The mean nearest-neighbour distance of SiGe3Sn2 (Imm2) should come to 2.500 Å, within 0.001 Å. I search over the biaxial strain in the (001) plane, with LDA in CP2K. I have no settings other than -1, -0.5, 0, +0.5 and +1 % to work with.

First run, at +0.5 %: 2.494 Å.

So far the result is too low. I know that stretching a crystal usually moves its atoms apart. That points to +1 %, and there I got 2.499 Å. This result is within the tolerance, so no further runs are needed.